The mean nearest-neighbour distance of crystals of two elements: a search for a wanted value

Here we search 10 crystals of two elements for a mean nearest-neighbour distance of 2.415 Å, allowing 0.040 Å. The calculations use SevenNet-l3i5+D3(BJ) in SevenNet 0.13.0 and treat one candidate at a time.

We already know the mean atomic mass of each crystal, and the table gives these values.

| candidate | structure | mean atomic mass (u) |
|---|---|---|
| Li2O | antifluorite | 10 |
| BaO | NiAs type | 77 |
| TiS3 | P2_1/m | 36 |
| GeP | C2/m | 52 |
| Si3N4 | P6_3/m | 20 |
| CdS | NiAs type | 72 |
| CdI2 | R3m | 122 |
| WSe2 | R3m | 114 |
| PCl3 | P6_3 | 34 |
| GeO2 | P4_12_12 | 35 |

For crystals of two elements, earlier results suggest a simple trend: the mean atomic mass and the mean nearest-neighbour distance tend to rise together, so a higher mean atomic mass mostly means a larger mean nearest-neighbour distance. We let this trend guide the search.

1. The calculation for TiS3 comes first and gives 2.246 Å.
2. That lies below the target, so we look for a higher mean atomic mass. The choice is GeP, whose mean atomic mass is 52 u, and the result is 2.354 Å.
3. The last two results give a linear estimate. The target should lie at a mean atomic mass of about 61 u. Among those left, CdS is closest at 72 u. It yields 2.725 Å.

At this point the search has found no crystal that fits. The wanted mean atomic mass should lie between 52 u and 72 u, as the results and the guiding rule indicate, and no candidate left to try lies in that range. Across three runs, the closest value was 2.354 Å, for GeP.